Target: a work function of 3.791 eV, give or take 0.030 eV. Candidates: 10 films with (010) faces that contain silicon. Method: PBEsol in Quantum ESPRESSO, one crystal per run.

Earlier calculations give the mean nearest-neighbour distance for each candidate, as follows.

```
candidate        crystal structure                     film  mean nearest-neighbour distance (Å)
TiNbSi2(010)                  Immm                    4.5 Å                                 2.57
Ti2NiPtSi2(010)             P2_1/m                    3.7 Å                                 2.39
PtSi(010)                     Pnma                    9.0 Å                                 2.38
HfTiSi2(010)                Pmc2_1                   10.2 Å                                 2.49
HfMoSi(010)                   Pnma                    3.5 Å                                 2.46
PdPtSi2(010)                Pmc2_1                   18.0 Å                                 2.40
CoNiSi2(010)                     –  12 Å, Co at the surface                                 2.23
TiPtSi2(010)                P2_1/m                    3.7 Å                                 2.38
NiPtSiGe(010)               Pmc2_1                    5.9 Å                                 2.32
TiCoSi4(010)                  Amm2                    3.5 Å                                 2.34
```

In earlier results for films with (010) faces that contain silicon, mean nearest-neighbour distance and work function mostly move in opposite directions: a larger mean nearest-neighbour distance, a smaller work function. That tells us where to look.

CoNiSi2(010) first. Its work function is 4.265 eV. The result is above the target, so we move to a larger mean nearest-neighbour distance. TiCoSi4(010) has 2.34 Å and gives 4.675 eV. The result for TiCoSi4(010) moved away from the target, against the rule of thumb. So the mean nearest-neighbour distance is not all that counts. The search goes on. Since that is too high, we pick a crystal with a larger mean nearest-neighbour distance, namely TiNbSi2(010) at 2.57 Å. It gives 3.804 eV. This is the crystal that was sought, with a value matching 3.791 eV.